Goal: a minimum direct gap of 1.370 eV, to within 0.050 eV. The candidates are 10 crystals that contain oxygen. PBE+D3(BJ) calculations in CP2K 2026.2 are run for one at a time.

Below is the formation energy of each candidate, taken from earlier calculations.

```
candidate           formation energy (eV/atom)
LiGaO2 (P4/mmm)                          −1.90
SnO2 (P6_3mc)                            −1.37
Mg5Sn2O7 (C2/m)                          −2.13
Bi4S3O3 (C2)                             −0.75
CdSnO3 (Pnma)                            −1.33
SiO2 (C2)                                −2.69
CsBiO2 (R-3m)                            −1.26
InAg7O4 (P2/m)                           −0.08
MgZn2O3 (P6_3mc)                         −1.83
Na6BrClO2 (P4/mmm)                       −1.56
```

The choice is guided by earlier results. In crystals that contain oxygen, a higher formation energy mostly comes with a smaller minimum direct gap. For Bi4S3O3, the first candidate, the calculation gives 0.987 eV. The value is below the target. Next is CsBiO2, with a lower formation energy of −1.26 eV/atom. It gives 1.378 eV. Close enough. This is the crystal with a result near 1.370 eV, and no more candidates are needed.